For NbCr2WN2 (P4/nmm), I determine with PBE calculations in the unnamed plane-wave code the biaxial strain in the (100) plane at which the density comes to 10.390 g/cm³ within 0.020 g/cm³. Only the settings -1.5, -0.75, 0, +0.75 and +1.5 % could be computed, so the answer has to be chosen from among them.

I start at +0.75 % and obtain 10.198 g/cm³. At this point my result was too low. It is known that stretching a crystal usually lowers its density, so the next setting I chose was −0.75 %, and it yielded 10.388 g/cm³. The result agrees with 10.390 g/cm³ within the tolerance, which concluded the search. In total I made two runs.